The aim was to find the share of S replaced by As for which the distance to the site's neighbours of TaCu3S4 (P-43m) equals 2.4482 Å to within 0.0006 Å. To this end, PBEsol calculations were run with GPAW 26.7.0. For this search, computations are limited to the settings 0, 6.25, 12.5 and 25 %.

The first run, at 6.25 %, gave 2.4421 Å. With the value below the target and only one run available, a second point was required. At 25 %, 2.4500 Å was obtained. The runs at 6.25 % and 25 % lie on either side of the target. Accordingly, 12.5 % was tried next, yielding 2.4485 Å. The tolerance is met, and the search is concluded with three runs in total. An exact value of 2.4482 Å would, by interpolation between the runs, correspond to about 12.21 %.